**Search over pressure for a target mean nearest-neighbour distance of LaLuO3 (R-3c)**

For LaLuO3 (R-3c), the pressure is varied until the mean nearest-neighbour distance comes to 2.186 Å, within 0.003 Å. The calculations use MACE-MPA-0 in MACE. Runs are possible at 0, 4, 8, 12 and 16 GPa only.

The first run, at 12 GPa, gives 2.171 Å. The current value is too low. Since pressure usually brings the atoms closer together, the next run uses 4 GPa, which gives 2.203 Å. From the last two runs, a linear estimate gives roughly 8.2 GPa. The closest setting that can be used is 8 GPa. It yields 2.186 Å. This is within the tolerance, and the search ends after three runs.